To see at which biaxial strain in the (001) plane Y2HfO5 (Cmcm) attains a density of 5.69 g/cm³, within 0.01 g/cm³, we run a sequence of calculations with r2SCAN in VASP 6.6.1. It is worth stating the constraint explicitly: the only settings available for runs are -1.2, 0, +1.2 and +2.4 %.

Starting at 0 %, we find 5.87 g/cm³. The value so far is too high. Since stretching a crystal usually lowers its density, the next setting should lie on the side this indicates, and so we take +1.2 %, which gives 5.78 g/cm³. The straight line through the two most recent results crosses the target close to +2.4 %. So we run at +2.4 %, the nearest setting, and get 5.69 g/cm³. This is within the tolerance, and the search is complete after three runs.